# Finding the strain along [001] under uniaxial stress that gives FeCoNi (P2/m) its target transverse strain

We want the strain along [001] under uniaxial stress at which the transverse strain of FeCoNi (P2/m) comes to 0.163 %, give or take 0.040 %. Calculations with PBE in VASP should tell us. For this study, runs are limited to -1.6, -0.8, +0.8 and +1.6 %, with nothing in between.

Starting point: -1.6 %, which gives 0.391 %. So far the result is too high. We know that a crystal that is stretched in one direction usually shrinks across it, so that points to +0.8 % as the next setting. It gives -0.181 %. From the last two runs, a linear estimate lands at about -0.64 %. The closest setting we can use is -0.8 %. Result: 0.191 %. Good enough: it is inside the tolerance band around 0.163 %, so no further runs are needed.

The runs described above are gathered in the following table, listed in the order they were run.

| strain (%) | transverse strain (%) |
|---|---|
| -1.6 | 0.391 |
| 0.8 | -0.181 |
| -0.8 | 0.191 |